PET-OMAD-S calculations in UPET 0.3.1 are used to find the biaxial strain in the (001) plane that gives Pt2SiGe (Pmma) an in-plane stress of -5.84 GPa. A result within 0.50 GPa counts as a match. Only -2, -1, +1 and +2 % can be used as settings.

At +2 %, the first result is 5.04 GPa. So far the result is too high. Since more stretching needs more tensile stress, the search moves to +1 %. The value there is 2.61 GPa.

By a straight line through the last two results, the target lies at about -2.5 %. -2 % is the nearest setting that can be used. It gives -5.56 GPa. This lies close enough to the target of -5.84 GPa. The search stops after three runs.